The question is which pressure gives Al2SbP (R3m) a lattice parameter a of 4.095 Å, to within 0.002 Å. I answered it with PBE+D3 calculations in CP2K. Runs are only available at 0, 0.5, 1 and 2 GPa.

First run at 2 GPa, result 4.075 Å.

The value is too low, and since pressure usually shortens the lattice parameters, the next run uses 1 GPa. It gives 4.096 Å.

That meets the target of 4.095 Å within the tolerance, so no further runs are needed.

Interpolated, the exact value 4.095 Å falls at about 1.048 GPa.